Objective: a minimum direct gap of 1.139 eV ± 0.009 eV for NaS (P6_3/mmc), reached by adjusting the biaxial strain in the (11-20) plane. Method: PBE, run in GPAW. The crystal structures were relaxed with PBEsol beforehand. The available settings are limited to -3, -1.5, 0, +1.5 and +3 %, and no runs are possible in between.

The initial calculation is made at 0 % and returns 1.299 eV. Too high. With one point the trend is unknown, so −3 % is tried next, giving 1.314 eV. Since the last step increased the deviation, the search switches to +1.5 %, which yields 1.220 eV. Not far enough yet. At +3 %, further along, the value is 1.140 eV. The search ends here, since the result is close enough to the target. Total: four runs.

Below is the complete list of runs, in the order in which they were performed.

| strain (%) | minimum direct gap (eV) |
|---|---|
| 0 | 1.299 |
| −3 | 1.314 |
| 1.5 | 1.220 |
| 3 | 1.140 |